**Finding the biaxial strain in the (0001) plane that gives Zr2Ti2CN3 (R-3m) a chosen mean nearest-neighbour distance**

Using PBEsol in VASP 6.6.1, we look for the biaxial strain in the (0001) plane that brings the mean nearest-neighbour distance of Zr2Ti2CN3 (R-3m) to 2.202 Å, with a tolerance of 0.001 Å. The available settings are limited to -0.75, 0, +0.75 and +1.5 %.

We start at 0 % and get 2.196 Å. Our current value is too low, and stretching a crystal usually moves its atoms apart. The search therefore moves to +1.5 %, which gives 2.210 Å. A straight line through the last two runs reaches the target at about +0.64 %. The nearest setting available is +0.75 %, which gives 2.203 Å. The result is close enough to the target, so we are done after three runs.

For reference, here are all of these runs again, in the order they were carried out.

```
strain (%)  mean nearest-neighbour distance (Å)
0                                         2.196
1.5                                       2.210
0.75                                      2.203
```